**A search over crystals that contain silver for a given density**

The task is to pick out, from 14 crystals that contain silver, a crystal whose density is 4.821 g/cm³ within 0.300 g/cm³. Each candidate is calculated in turn with PET-OMat-S, using UPET 0.3.1.

Below, each candidate is listed with its mean atomic mass, which was known beforehand.

| candidate | structure | mean atomic mass (u) |
|---|---|---|
| Ag3Au3Sn2 | Pm | 144.0 |
| LiInAg2 | Heusler | 84.4 |
| Ni3AgC | Pm-3m | 59.2 |
| Ag2IBr | P4/mmm | 105.6 |
| Ni2CuAg3Sn2 | Pm | 92.7 |
| GaAgHg2SeS3 | Cm | 94.2 |
| AgBS2 | R3m | 45.7 |
| AgRe | CsCl type | 147.0 |
| CuAgCl2 | P4/mmm | 60.6 |
| Ti2CuAg | P4mm | 66.8 |
| Li2AlAg | F-43m | 37.2 |
| Ga2Ag2SeS3 | C2 | 66.3 |
| Co7Ag2Sn3 | P3m1 | 82.0 |
| AgNbO3 | R-3 | 49.8 |

For crystals that contain silver, earlier results suggest that the mean atomic mass and the density mostly rise together: a higher mean atomic mass tends to mean a higher density. I chose the candidates with this in mind. The first calculation, for Ni3AgC, gave 8.796 g/cm³. The result lies above the target. The next candidate was Li2AlAg, with a lower mean atomic mass of 37.2 u, and it gave 3.938 g/cm³. A straight line through the last two results puts the target at a mean atomic mass of about 41.2 u. Of the candidates left, AgBS2 comes nearest, at 45.7 u, and it gave 4.565 g/cm³. Since that is close enough to 4.821 g/cm³, this crystal is the one the search was meant to find, and the search ends after three runs.